The minimum direct gap of crystals of space group P2 that contain oxygen and the search for a set value

Among 13 crystals of space group P2 that contain oxygen, we look for a minimum direct gap of 3.5 eV. A deviation of up to 0.1 eV is accepted. Candidates are calculated one by one with PBE, using VASP.

We already know the volume per atom of every candidate from earlier calculations. Here they are.

<table>
<tr><th>candidate</th><th>volume per atom (Å³)</th></tr>
<tr><td>AlCuMo2O8</td><td>10.59</td></tr>
<tr><td>MgZnMo2O8</td><td>11.28</td></tr>
<tr><td>MgZnCr2O8</td><td>10.37</td></tr>
<tr><td>MgHfTa2O8</td><td>11.84</td></tr>
<tr><td>Ag2Si2O5</td><td>15.06</td></tr>
<tr><td>SiGeCO6</td><td>12.50</td></tr>
<tr><td>Hf2SiSnO8</td><td>11.14</td></tr>
<tr><td>ScCuW2O8</td><td>11.75</td></tr>
<tr><td>SiGe3O8</td><td>9.11</td></tr>
<tr><td>ZnCdW2O8</td><td>12.34</td></tr>
<tr><td>MgZnW2O8</td><td>11.37</td></tr>
<tr><td>YTaNbAlO8</td><td>11.76</td></tr>
<tr><td>LaScTa2O8</td><td>13.14</td></tr>
</table>

Earlier results for crystals of space group P2 that contain oxygen give a useful rule. A larger volume per atom mostly comes with a larger minimum direct gap. So the volume per atom guides the choice. First candidate: MgHfTa2O8. Result: 3.9 eV. The result is above the target. Next: a crystal with a smaller volume per atom, namely MgZnW2O8 (11.37 Å³). Result: 3.1 eV. A straight line through the last two results reaches the target at a volume per atom near 11.61 Å³. The closest candidate still left is ScCuW2O8 (11.75 Å³), which gives 1.0 eV. This is further from the target, not closer. So volume per atom does not explain everything. The search continues after ScCuW2O8. Since the result is too low, we choose a crystal with a larger volume per atom. This is YTaNbAlO8, at 11.76 Å³. Its result is 3.5 eV. This is the crystal we wanted. It took four runs.